**Finding a crystal with a chosen formation energy among crystals that contain zinc**

The task is to find, among 9 crystals that contain zinc, one with a formation energy of −0.6590 eV/atom (within 0.0300 eV/atom). Candidates are calculated one by one using LDA in the unnamed plane-wave code.

Earlier calculations give the mean nearest-neighbour distance for each candidate:

| candidate | structure | mean nearest-neighbour distance (Å) |
|---|---|---|
| Zn4TeSe2S | I-42m | 2.368 |
| MnZnTe2 | R3m | 2.615 |
| Zn3BeCd4Te8 | Pm | 2.598 |
| Zn3CdO4 | C2/m | 2.098 |
| Mn3ZnS4 | Pm-3m | 2.435 |
| Zn6TeSe3S2 | P3m1 | 2.369 |
| ZnAl7 | R-3m | 2.773 |
| ZnPt2Se3 | P-3m1 | 2.473 |
| Zn7CuC2 | P4/mmm | 2.148 |

The choice is guided by earlier results for crystals that contain zinc. There, crystals with a larger mean nearest-neighbour distance mostly had a higher formation energy.

The search opens with ZnAl7, whose formation energy is 0.0040 eV/atom.

The result is too high. We move to ZnPt2Se3, whose mean nearest-neighbour distance is smaller at 2.473 Å, and get −0.3918 eV/atom.

The last result sits above the target. Next comes Zn6TeSe3S2, with its smaller mean nearest-neighbour distance of 2.369 Å, and it gives −0.6589 eV/atom.

This is the one. No further candidates are needed.